At which pressure does the minimum direct gap of K2SrH2Br2 (P4/mmm) reach 2.77 eV, within 0.02 eV? This is determined by calculations with PBE+D3 in SIESTA 5.4.2. Calculations can be carried out at 0, 2, 4 and 8 GPa and at no other settings.

A first run at 0 GPa gives 2.97 eV.

The first run was made at an end of the available range and gave a value that was too high, so only settings on one side remain. 2 GPa was run next and gave 2.87 eV.

The last two runs, joined by a straight line, put the target near 4.0 GPa. At 4 GPa, the nearest available setting, 2.77 eV is obtained.

Result accepted: 4 GPa gives 2.77 eV, after three runs in all.